At which biaxial strain in the (001) plane does the volume per atom of SiC2N4 (Pn-3m) reach 21.248 Å³, within 0.010 Å³? PBEsol calculations in GPAW 26.7.0 answer this. The entries for this crystal cover 0, +1, +2 and +3 % and no other settings.

Starting at 0 %, the run gives 21.285 Å³.
A value above the target at the end of the range leaves only one direction open. The run with +2 % comes next and gives 21.154 Å³.
The last two results, joined by a straight line, point to about +0.6 %. At +1 %, the nearest setting, the result is 21.250 Å³.
The result meets the target of 21.248 Å³ within the tolerance. The search is complete.